### Finding the pressure at which NaLiNbO2 (P3m1) reaches a wanted lattice parameter a

This search targets a lattice parameter a of 2.8801 Å (within 0.0040 Å) for NaLiNbO2 (P3m1), varying the pressure. All runs use PBE in VASP 6.6.1. Runs can be performed at 0, 2.5, 5, 7.5 and 10 GPa, but not at any intermediate setting.

At 0 GPa, the first result is 2.9391 Å. The result so far is too high. Since pressure usually shortens the lattice parameters, we move to 5 GPa, which gives 2.8970 Å. A linear estimate from the last two results points to about 7.0 GPa, so we run at 7.5 GPa and obtain 2.8799 Å. This lies within the tolerance, which completes the search.